Which of 11 crystals that contain nitrogen has an effective hole mass of 0.180 mₑ, within 0.030 mₑ? I calculate the effective hole mass with r2SCAN in GPAW, one candidate at a time.

The minimum direct gap of each candidate is known from earlier calculations and is listed below.

| candidate | structure | minimum direct gap (eV) |
|---|---|---|
| Y3GeN3O2 | Fmm2 | 2.91 |
| AlIn3N4 | C2/m | 1.68 |
| TaN | I4_1md | 1.05 |
| TaAgN2 | R-3m | 1.46 |
| AlGa3P3N | R3m | 0.55 |
| YScAlN3 | Imm2 | 1.56 |
| ScAlN2 | P-4m2 | 3.38 |
| Ta3NbN4 | C2 | 0.94 |
| CaGeN2 | R-3m | 2.13 |
| ScAlGaN3 | P3m1 | 2.52 |
| YAl3InN5 | Imm2 | 1.99 |

My choice was guided by earlier results for crystals that contain nitrogen. In these, a larger minimum direct gap mostly comes with a larger effective hole mass.

Y3GeN3O2 comes first, and its effective hole mass is 0.971 mₑ. That is too high, so I take a crystal with a smaller minimum direct gap next: YScAlN3, with 1.56 eV. It gives 0.403 mₑ. A linear estimate gives a minimum direct gap of about 1.03 eV. The nearest remaining candidate is TaN with 1.05 eV, and its result is 0.193 mₑ. It matches the target of 0.180 mₑ, so the search ends with this crystal.